Tuning the volume per atom of Sc3InN4 (Pm-3m) through the biaxial strain in the (001) plane

Here is our question. At which biaxial strain in the (001) plane does the volume per atom of Sc3InN4 (Pm-3m) reach 12.01 Å³, within 0.03 Å³? We answer it with PET-OMat-S calculations in UPET 0.3.1. Keep in mind that only a few settings are available. They are -1, 0, +1 and +2 %.

Our starting point is 0 %. There the calculation gives 11.94 Å³. The current value is too low. Here the physics helps, since stretching a crystal usually gives it more volume. The next setting is therefore +1 %. It gives 12.10 Å³. Between 0 % and +1 % there are no more settings to try. The target of 12.01 Å³ sits between their two results. Both results fall outside the tolerance. We report 0 % as the closest, with 11.94 Å³. A straight line through both results meets the target near +0.4 %.